# Which share of Cl replaced by I gives CsSrCl3 (P1) the wanted formation energy

Using VASP with PBE, runs for CsSrCl3 (P1) at different values of share of Cl replaced by I are made until the formation energy comes within 0.040 eV/atom of -1.870 eV/atom. Runs can be done at 0, 33.3, 66.7 and 100 % only.

A first run is made at 33.3 % and gives -2.147 eV/atom. Below target so far. To find out which way to go, the next run is at 100 % and gives -1.764 eV/atom.

From the last two runs, a linear estimate gives roughly 82 %. The closest setting that can be run is 66.7 %, and it yields -1.953 eV/atom. Search ends without a match. The target of -1.870 eV/atom lies between the results for 66.7 % and 100 %, which are neighbouring settings, but neither is within tolerance. Closest is 66.7 % at -1.953 eV/atom. A straight line between the two results reaches the target at about 81 %.